### Target band gap within a group of crystals of space group Cm

Question: which of 15 crystals of space group Cm has a band gap of 1.56 eV, within 0.06 eV? The band gap is calculated with PBE in GPAW 26.7.0, one candidate at a time. The calculations use structures relaxed beforehand with LDA.

The mean atomic mass is known for all candidates and is given here.

| candidate | mean atomic mass (u) |
|---|---|
| Hg4TeSe3 | 145.86 |
| Cr2CuAgSe4 | 73.91 |
| Zn5CdTe3Se3 | 88.25 |
| Ge2Pb2Te3Se3 | 117.94 |
| Si5Sn3 | 62.07 |
| Al2Ga3P5 | 41.80 |
| GaB2AsN2 | 32.38 |
| In2Cd3SnO8 | 58.11 |
| In2Cd3GeO8 | 54.82 |
| In2SbP | 95.59 |
| Ge2Sb2Se5 | 87.07 |
| Al4CoNi3Si4 | 37.94 |
| Sc2GaPO7 | 27.51 |
| Ga2In4As3P3 | 76.37 |
| GaAl3As4 | 56.29 |

For crystals of space group Cm, earlier results indicate that the band gap is mostly smaller where the mean atomic mass is higher. The search uses this to decide which candidate to try.

1. Run 1 is In2SbP. Its band gap comes out as 0.00 eV.
2. The result is below the target. In2Cd3GeO8 has a lower mean atomic mass (54.82 u) and is tried next. It gives 0.41 eV.
3. Too low, so the search moves to a lower mean atomic mass. Sc2GaPO7 has 27.51 u and gives 4.69 eV.
4. Linear estimate: a mean atomic mass of about 47.48 u. Nearest remaining candidate: Al2Ga3P5, with 41.80 u. Result: 1.56 eV.

This crystal meets the target. Done.